**Finding the right Debye temperature among crystals that contain phosphorus**

The goal was to find, among 11 crystals that contain phosphorus, a crystal with a Debye temperature of 324.0 K, give or take 6.0 K. Candidates were calculated one by one with GFN1-xTB in tblite 0.8.0.

The volume per atom of the candidates had been calculated before, and the values appear in the table below.

```
candidate          volume per atom (Å³)
Al3In2As3P2 (R3m)                  23.3
Ga2AsP (R3m)                       23.2
AlIn5P6 (P3m1)                     25.6
In4AsP3 (Pm)                       26.9
Ga5InAs3P3 (Cm)                    23.4
Al7AsP6 (Cm)                       21.5
Al4In3As3P4 (R3m)                  23.3
Al2GaAs2P (I-4m2)                  22.2
Al3GaIn2P6 (Cm)                    23.0
AlGa2In3P6 (Pm)                    23.9
In6SbAs2P3 (P31m)                  28.1
```

The choice of candidates drew on a pattern seen earlier in crystals that contain phosphorus: where the volume per atom was larger, the Debye temperature was mostly lower. The first candidate was In4AsP3, with a Debye temperature of 240.2 K. That was too low, so the next candidate had a smaller volume per atom: AlGa2In3P6, with 23.9 Å³. It gave 319.3 K. The match was close enough to 324.0 K, and the search among the crystals ended with this one.